The task is to find which of 14 crystals of two elements has a Drude plasma energy of 3.223 eV, within 0.200 eV. The Drude plasma energy is calculated for one candidate at a time with PBE in VASP.

The candidates and their Fermi velocity, as obtained in earlier calculations, are as follows.

| candidate | structure | mean Fermi velocity (×10⁵ m/s) |
|---|---|---|
| LuAu | CsCl type | 7.2 |
| LaTe | rock salt | 6.2 |
| Al2Cu | antifluorite | 11.4 |
| CoRh | P3m1 | 2.8 |
| ScAl | CsCl type | 4.5 |
| SrHg | CsCl type | 6.0 |
| AlCu3 | Cu3Au type | 10.5 |
| VAs | NiAs type | 2.1 |
| Al3Rh | Cu3Au type | 6.0 |
| TiCo | R-3m | 3.6 |
| Al3Ag | P4/mmm | 10.9 |
| MgAg | CsCl type | 12.6 |
| HfH2 | I4/mmm | 4.8 |
| MoGe2 | I4/mmm | 3.9 |

In earlier work on crystals of two elements, crystals with a higher Fermi velocity have mostly shown a higher Drude plasma energy. The next candidate is chosen with this in mind. The first calculation, for Al2Cu, yielded 7.993 eV. The result exceeds the target. The next candidate is therefore HfH2, whose Fermi velocity is lower at 4.8 ×10⁵ m/s. Its result was 3.954 eV. A linear estimate from the last two results placed the target at a Fermi velocity of about 3.6 ×10⁵ m/s. The nearest candidate left was TiCo (3.6 ×10⁵ m/s), which gave 3.191 eV. The result matches the target of 3.223 eV, so this is the crystal that was looked for. The search took three runs.